# CuAuSn2 (P-6m2): solving for the biaxial strain in the (0001) plane at a given volume per atom

The task is to find the biaxial strain in the (0001) plane that puts the volume per atom of CuAuSn2 (P-6m2) at 21.98 Å³, with a tolerance of 0.04 Å³. We calculate with PBE, using VASP 6.6.1. The available settings are -1.6, -0.8, 0, +0.8 and +1.6 %. There are no runs at any other setting.

Starting point: −1.6 %, which gives 21.13 Å³. We know that stretching a crystal usually gives it more volume. With the current value too low, that points to 0 %, and the run there gives 21.54 Å³. On a straight line through the last two results, the target sits at about +1.72 %. At +1.6 %, the nearest setting, we get 21.99 Å³. That meets the target of 21.98 Å³ within the tolerance, which ends the search.